Among 16 crystals of three elements, we looked for one with a volume per atom of 27.58 Å³, allowing 0.70 Å³, and evaluated the candidates one by one with PET-OMat-S+D3(BJ) in UPET. For each candidate the mean atomic mass was known beforehand, as the table shows.

```
candidate              mean atomic mass (u)
YScCl6 (R3)                            43.3
ZnHgSe2 (Cm)                          106.0
Ga5InTe6 (Cm)                         102.4
W2Se3S (Cm)                           106.1
In8Se5S3 (P3m1)                        88.1
TiNiSn (half-Heusler)                  75.1
ZnSnAs2 (I-42d)                        83.5
ReSeS (P-1)                            99.1
Al2SbAs (P-4m2)                        62.7
Ga4SbAs3 (P-43m)                       78.2
Y2Zr2O7 (Fd-3m)                        42.9
Zn3HgS4 (P3m1)                         65.6
AlIn3N4 (Cm)                           53.4
InAlN2 (Cm)                            42.5
Sc5AlN6 (P2/m)                         28.0
Ag2HgI4 (P-42m)                       132.0
```

Earlier results for crystals of three elements show that those with a higher mean atomic mass mostly have a larger volume per atom, which guides the choice among these candidates. The search began with Zn3HgS4, with a result of 20.94 Å³. This is too low, so we turned to a crystal with a higher mean atomic mass: In8Se5S3, whose mean atomic mass is 88.1 u, gives 28.06 Å³. That is close enough to the target, 27.58 Å³, and the search ends with this crystal after two runs.